Here we search for the share of Bi replaced by As that gives BaMg2Bi2 (P-3m1) a transverse speed of sound of 2.560 km/s, to within 0.050 km/s. The calculations are done with PBEsol, using VASP. We cannot choose any setting we like here. The only ones we can run are 0, 25, 50, 75 and 100 %.

The search starts at 0 %, where the result is 1.939 km/s. With 50 %, the next run gives 2.301 km/s. We chose this setting because the first run, made at one end of the range, gave a value that was too low, which leaves only the settings on one side.

A straight line through the last two runs reaches the target at about 86 %. The nearest setting available is 75 %, and it gives 2.538 km/s. That result lies within the tolerance, and we can stop here. The search took three runs.